For Al2GaInN4 (Pm), the biaxial strain in the (010) plane required to bring the band gap to 1.402 eV, within 0.020 eV, was established by a series of PBEsol calculations with VASP. Only the settings 0, +0.75, +1.5 and +2.25 % could be sampled in the calculations.

A first run at 0 % gave 1.633 eV.

The first run sat at the edge of the available settings and exceeded the target. The search therefore moved inward to +1.5 %, where the result was 1.407 eV.

This result agrees with the target within the tolerance, so that no further runs were required.